### Candidates for a given density from crystals that contain phosphorus

The question is which of 13 crystals that contain phosphorus has a density of 4.0 g/cm³, within 0.2 g/cm³. The density is calculated one candidate at a time with PBEsol in VASP 6.6.1. For every candidate, the mean atomic mass is known in advance. It is listed below.

| candidate | mean atomic mass (u) |
|---|---|
| Zn6P3IBr2 (P31m) | 64.33 |
| TaWMoP3 (P-6) | 92.28 |
| HfAlTlP2 (P-4m2) | 94.36 |
| TaVP2O10 (Amm2) | 32.42 |
| TaVP2 (Pmm2) | 73.46 |
| Ga2In2SbAsP2 (Cm) | 78.46 |
| LiCdP (half-Heusler) | 50.11 |
| AlP (zinc blende) | 28.98 |
| Ga5AsP2N2 (I-4m2) | 51.35 |
| BaHg2P2 (I4/mmm) | 120.09 |
| AlIn7Sb2P6 (Pm) | 78.76 |
| In7As6P (R3m) | 91.73 |
| GaInP2 (Aem2) | 61.62 |

The choice of candidates follows a trend seen in earlier results for crystals that contain phosphorus. In these, a higher mean atomic mass usually comes with a higher density.

The calculation for TaWMoP3 comes first. It yields 10.5 g/cm³. The value is above the target. The next candidate needs a lower mean atomic mass. TaVP2O10 has 32.42 u and gives 4.1 g/cm³. The search stops at TaVP2O10. Its value of 4.1 g/cm³ lies close enough to 4.0 g/cm³.